# Biaxial strain in the (0001) plane required for a chosen density in ZnCdTe2 (P3m1)

Target: a density of 5.42 g/cm³ for ZnCdTe2 (P3m1), to within 0.01 g/cm³, by varying the biaxial strain in the (0001) plane. Calculations were done with PBE in VASP. We can carry out calculations at -0.75, 0, +0.75 and +1.5 %, and at no other settings.

The first run, at 0 %, gives 5.48 g/cm³. The current value is too high. As stretching a crystal usually lowers its density, +1.5 % is the sensible next step, and it gives 5.36 g/cm³. Linearly, the target should lie near +0.75 %. The closest setting available is +0.75 %, and it gives 5.42 g/cm³. That is within the tolerance of the target, so the search stops here.